**A search among films with (10-10) faces for a chosen ionisation energy**

Calculations with HSEsol in VASP 6.6.1 were made one candidate at a time to find which of 12 films with (10-10) faces had an ionisation energy of 5.5 eV, with a tolerance of 0.1 eV. The crystal structures had been relaxed beforehand with PBE. Previous calculations supplied the band gap of all candidates, which are set out in the following table.

```
candidate	crystal structure	film	band gap (eV)
Zn2SeS(10-10)	P6_3mc	10.3 Å	2.3
CaMgS2(10-10)	R-3m	6.7 Å	2.7
ZnS(10-10)	P6_3mc	16.7 Å	2.9
AlN(10-10)	wurtzite	8.1 Å	3.7
BP(10-10)	wurtzite	11.1 Å	1.3
YAl2N3(10-10)	P-3m1	13.4 Å	1.1
MgTe(10-10)	NiAs type	14.7 Å	1.9
SiC(10-10)	wurtzite	10.7 Å, H-capped	3.7
Sn2PbS3(10-10)	P-3m1	14.5 Å	1.2
ZnTe(10-10)	wurtzite	11.3 Å	2.4
Zn3Se2S(10-10)	P6_3mc	10.3 Å	2.7
Sc2GaN3(10-10)	P-3m1	10.9 Å	2.0
```

In choosing among the candidates, use was made of earlier results for films with (10-10) faces: those with a larger band gap had mostly shown a higher ionisation energy.

The first crystal calculated was Zn2SeS(10-10). Its ionisation energy came out at 6.3 eV. This was too high, so a crystal with a smaller band gap was taken next: BP(10-10), whose band gap was 1.3 eV. It gave 5.5 eV. This crystal matched the target, and the search was complete after two runs.